Search among 9 point defects in crystals that contain selenium for one with a change in volume per atom of 0.4 %, with a tolerance of 0.1 %. The change in volume per atom of each candidate is calculated in turn, with optB88-vdW in CP2K. From earlier runs, the distance to the site's neighbours of each candidate is as follows.

| candidate | crystal structure | defect | mean distance to neighbours (Å) |
|---|---|---|---|
| HfSe2 | CdI2 type | 11.1% In | 2.790 |
| InSe | R3m | Cd-doped, cell of 28 atoms | 2.733 |
| W2TeSe2S | P3m1 | As-doped, cell of 24 atoms | 2.560 |
| PtSeS | P3m1 | 8.33% P | 2.418 |
| ZrTiSe4 | P2/m | La-doped, +2.4% biaxial strain in the (100) plane, cell of 24 atoms | 2.915 |
| TiPt2SnSe8 | P3m1 | Al-doped, cell of 48 atoms | 2.602 |
| ZrSnSe2S2 | P2/m | 12.5% P | 2.646 |
| Ge2SnTe2Se | P3m1 | Sb-doped, cell of 24 atoms | 2.991 |
| NbMoSe4 | P-6m2 | 25% Sb | 2.888 |

For point defects in crystals that contain selenium, past results show a larger distance to the site's neighbours usually together with a larger change in volume per atom. Candidates are picked accordingly.

For ZrSnSe2S2 with 12.5% P, the first candidate, the calculated change in volume per atom is -0.2 %. Too low. Next is Cd-doped InSe, which has a larger distance to the site's neighbours (2.733 Å), giving -0.6 %. The result for Cd-doped InSe moved away from the target, against the rule of thumb, so distance to the site's neighbours is not all that counts. The search goes on. With the value too low, HfSe2 with 11.1% In comes next for its larger distance to the site's neighbours of 2.790 Å, and it gives 0.5 %. That matches the target within tolerance, and the search ends with this crystal.